To determine at which pressure the lattice parameter b of MgZn2O3 (Imm2) comes to 9.5942 Å (within 0.0100 Å), we performed a series of MACE-MPA-0 calculations with MACE. Runs can be carried out only at 0, 5, 10, 15 and 20 GPa, with no intermediate settings.

The first run, at 5 GPa, gives 9.7043 Å. So far the value is too high. It is known that pressure usually shortens the lattice parameters, and the search therefore continues with 10 GPa, for which we obtain 9.6492 Å. From a straight line through the last two points, the target should lie at roughly 15.0 GPa. The run at 15 GPa, the nearest setting available, yields 9.5933 Å. This value is within the tolerance, so the search ends after three runs.